Matching a wanted longitudinal speed of sound within crystals that contain aluminium

The task is to find, among 10 crystals that contain aluminium, a crystal whose longitudinal speed of sound is 5.2 km/s within 0.2 km/s. Calculations with rev-vdW-DF2 in VASP 6.6.1 treat one candidate after another.

The candidates and their known mean atomic masses are as follows.

| candidate | structure | mean atomic mass (u) |
|---|---|---|
| AlBAsN | Amm2 | 31.68 |
| AlN | wurtzite | 20.49 |
| AlBAsN | R3m | 31.68 |
| KNaAl2Te4 | I422 | 78.31 |
| Ta3AlC | Pm-3m | 116.37 |
| AlCo | CsCl type | 42.96 |
| AlSb | wurtzite | 74.37 |
| AlIr | CsCl type | 109.60 |
| AlGaSbP | Pmm2 | 62.36 |
| AlNi | CsCl type | 42.84 |

Within crystals that contain aluminium, earlier results link a higher mean atomic mass to a lower longitudinal speed of sound in most cases. This points the search to the next candidate.

1. First comes AlCo, whose longitudinal speed of sound is 7.3 km/s.
2. The result is above the target. We turn to AlSb, whose mean atomic mass is higher at 74.37 u, and obtain 4.6 km/s.
3. Based on a straight line through the last two values, the target lies at a mean atomic mass of approximately 67.39 u. The closest candidate not yet calculated is AlGaSbP, at 62.36 u, and its result is 5.1 km/s.

This result lies within the tolerance, which identifies the crystal being searched for.